At which biaxial strain in its plane does the mean nearest-neighbour distance of NbSe2 (single layer) reach 2.6580 Å, within 0.0020 Å? Calculations with MACE-MPA-0 in MACE answer this. Only the values 0, +1.2, +2.4 and +3.6 % can be sampled in the calculations.

The starting point is +1.2 %. It gives 2.6368 Å. The last value was too low. It is known that stretching a crystal usually moves its atoms apart. This points to +2.4 % as the next setting. The run gave 2.6474 Å. The last two runs, joined by a straight line, point to about +3.6 %. At +3.6 %, the nearest available setting, the result is 2.6584 Å. The value is within the tolerance. No further runs are needed. The search took three runs.

The runs are collected in the table that follows, in the order they were carried out.

| strain (%) | mean nearest-neighbour distance (Å) |
|---|---|
| 1.2 | 2.6368 |
| 2.4 | 2.6474 |
| 3.6 | 2.6584 |